The question is at which biaxial strain in the (0001) plane the mean nearest-neighbour distance of Nb4CN3 (P3m1) reaches 2.022 Å, within 0.001 Å. It is answered by calculations with PET-MAD-S 1.6 in UPET 0.3.1. At settings other than -2.25, -1.5, -0.75 and 0 %, no runs could be done.

The search begins at 0 %, where the result is 2.026 Å. It is known that stretching a crystal usually moves its atoms apart. With the current value too high, the search therefore moves to −0.75 %, where the result is 2.022 Å. The result therefore agrees with the target of 2.022 Å within the tolerance, and no further run is needed.